The formation energy of crystals that contain magnesium and the search for a target value

Search over 11 crystals that contain magnesium for a formation energy of −2.1631 eV/atom within 0.0800 eV/atom. Method: PBE in VASP 6.6.1, one candidate per run. Known volumes per atom of the candidates, from earlier calculations:

```
candidate    structure  volume per atom (Å³)
Mg5Zn3O8           R3m                 9.873
Li5Mg            P-62m                20.154
Mg2InAu           Pmm2                21.129
Li2Mg4NiPt        R-3m                16.304
Mg2HgO3             Cm                13.919
Mg8Si2GeSn      I4/mmm                22.742
Mg2SiSnO6           Cm                11.153
Mg2WMoH4O10         P1                12.303
Mg4Cd3O7          R-3m                11.324
MgRh         CsCl type                15.203
LiMg6CrO8       P4/mmm                 9.422
```

Among crystals that contain magnesium, a larger volume per atom has mostly gone with a higher formation energy in earlier results, and the choice follows this.

The first candidate is Mg2WMoH4O10, with a formation energy of −1.9501 eV/atom. To come down, the search turns to a smaller volume per atom: Mg2SiSnO6 (volume per atom 11.153 Å³) yields −2.2401 eV/atom. This is the crystal sought. The search took two runs.